Calculations with r2SCAN, run in the unnamed plane-wave code, are used here to find the biaxial strain in the (110) plane that brings the volume per atom of Ni3Si (Cu3Au type) to 10.47 Å³ within 0.03 Å³. Runs are possible at -2, -1, 0, +1 and +2 %, and at no other settings.

The first run, at −1 %, gives 10.27 Å³.

The result so far is too low, and physics points the way: stretching a crystal usually gives it more volume. Moving accordingly to 0 % gives 10.40 Å³.

A linear estimate puts the target at about +0.5 %. With +1 % as the closest available setting, the calculation returns 10.53 Å³.

Neither 0 % nor +1 % lands within the tolerance, although these neighbouring settings give results on either side of 10.47 Å³. The nearer one is +1 %, with 10.53 Å³. Interpolating in a straight line, the target would be reached at about +0.5 %.

Here are all of those runs side by side, in the order in which they were carried out.

```
strain (%)  volume per atom (Å³)
−1                         10.27
0                          10.40
1                          10.53
```